Among 9 crystals that contain selenium, a crystal with a volume per atom of 33.6 Å³ within 0.4 Å³ is sought. The volume per atom is calculated for one candidate at a time, with PBE in VASP 6.6.1. Values of mean atomic mass, already known, are tabulated for the candidates below.

\begin{tabular}{lrr}
\hline
candidate & structure & mean atomic mass (u) \\
\hline
Bi2Se3 & P3m1 & 131.0 \\
TiTe3Se & R-3m & 101.9 \\
Pb2Se & P4\_2/nmc & 164.5 \\
LiSe4 & P1 & 64.6 \\
CdSeS3 & R32 & 57.5 \\
As3Se & Cu3Au type & 75.9 \\
Sb3Se2 & P-3m1 & 104.6 \\
Mg4Se & P-3m1 & 35.2 \\
Zn4Se3S & C2 & 66.3 \\
\hline
\end{tabular}

A trend is known from earlier results for crystals that contain selenium: a higher mean atomic mass mostly goes with a larger volume per atom. It is applied here to guide the choice.

The volume per atom of LiSe4, taken first, comes out as 22.9 Å³. A higher mean atomic mass is sought because the last value is too low. The candidate Pb2Se (164.5 u) is taken and gives 33.5 Å³. This result is close enough to 33.6 Å³, and the crystal is taken as the one sought. In total, two runs were made.